The task is to find, among 11 films that contain gallium, a crystal whose band gap is 0.934 eV within 0.070 eV. Calculations with PBEsol in the unnamed plane-wave code treat one candidate after another.

The candidates and their mean nearest-neighbour distances, as found in earlier calculations, are these:

```
candidate,crystal structure,film,mean nearest-neighbour distance (Å)
AlGa3In2N6(10-10),P31m,9.9 Å,1.9284
Ga2In3As5(11-20),R3m,8.4 Å,2.5115
Ga3Co2Ir(110),P4/mmm,6.2 Å,2.4595
TaGaO4(110),I4_1/amd,6.8 Å,1.8781
GaIn(110),CsCl type,15.0 Å,3.0010
AlGa2In2P5(010),Cm,4.0 Å,2.3323
Ga5AsP4(11-20),R3m,5.8 Å,2.3473
GaP(110),zinc blende,17.3 Å,2.3415
Ga3Bi2P(100),Imm2,6.4 Å,2.4841
GaInO3(100),–,"13 Å, In at the surface",1.9066
AlGaSbP(11-20),R3m,6.3 Å,2.4293
```

For films that contain gallium, previous calculations show a trend: as the mean nearest-neighbour distance rises, the band gap mostly falls. A larger mean nearest-neighbour distance therefore suggests a smaller band gap.

First comes Ga5AsP4(11-20), whose band gap is 0.274 eV.

Since the value falls short of the target, AlGa2In2P5(010) follows, with a smaller mean nearest-neighbour distance of 2.3323 Å. It yields 1.830 eV.

Since the value exceeds the target, GaP(110) follows, with a larger mean nearest-neighbour distance of 2.3415 Å. It yields 0.956 eV.

With a value this close to the target of 0.934 eV, this crystal is the answer, found after three runs.